Let me now determine at which biaxial strain in the (001) plane the mean nearest-neighbour distance of Fe2Ni3Pt3 (P4mm) equals 2.493 Å to within 0.002 Å. I calculate it with EAM, running LAMMPS 22 Jul 2025. The runs I have available cover -2, -1, 0, +1 and +2 % and nothing in between.

I begin at 0 %, which gives 2.485 Å. This falls short of the target. To see which way the value moves, I add a run at −2 % and get 2.502 Å.

If the value changed linearly, the target would be reached at about −0.9 %. The closest available setting is −1 %. It gives 2.493 Å. This is close enough to the target of 2.493 Å, and the search ends after three runs.